The question addressed here is which pressure brings the mean nearest-neighbour distance of LaC2 (I4/mmm) to 1.7277 Å, to within 0.0010 Å, and it is answered by a series of PET-OMAD-S calculations with UPET. The setup permits computations at 0, 2.5, 5, 7.5 and 10 GPa, and no further settings are included in the series.

At 0 GPa, the starting point of the search, the result is 1.7495 Å.
As the current result is too high and pressure usually brings the atoms closer together, the search continues on the side this indicates, with 2.5 GPa. That run gives 1.7422 Å.
From a straight line through the last two points, the target should lie at about 7.5 GPa. The closest setting that can be used is 7.5 GPa, which yields 1.7282 Å.
That is close enough to the target, so the search stops at this point, having taken three runs.